Which of the sheets that contain aluminium has the wanted electron affinity

The task is to find, among 11 sheets that contain aluminium, one with an electron affinity of 4.445 eV, to within 0.060 eV. Each candidate is calculated separately with PBE in GPAW. Previous calculations provide the band gap of each candidate. They are listed in the table below.

```
candidate      band gap (eV)
AlGa5Te5Se             1.378
AlSb                   0.629
AlAs                   1.244
Al4Se3S                2.003
Al6Se5S                2.007
AlB3N4                 4.084
AlGaIn2Te2Se2          0.469
AlInCdSe4              0.406
Al2PBr                 0.485
AlP                    2.287
AlInCdTe4              0.194
```

Within sheets that contain aluminium, the electron affinity has mostly been smaller where the band gap is larger, according to earlier results. This rule, limited to sheets that contain aluminium, steers the choice of candidates. First calculated is AlGa5Te5Se, and the result is 3.837 eV. Because this is too low, we try AlSb, which has a smaller band gap (0.629 eV), and obtain 4.370 eV. A linear estimate through the last two results gives a band gap of about 0.524 eV. Next is Al2PBr, with 0.485 eV, the closest among the remaining candidates. The result is 4.461 eV. With this result the search is complete, and this is the crystal that was looked for.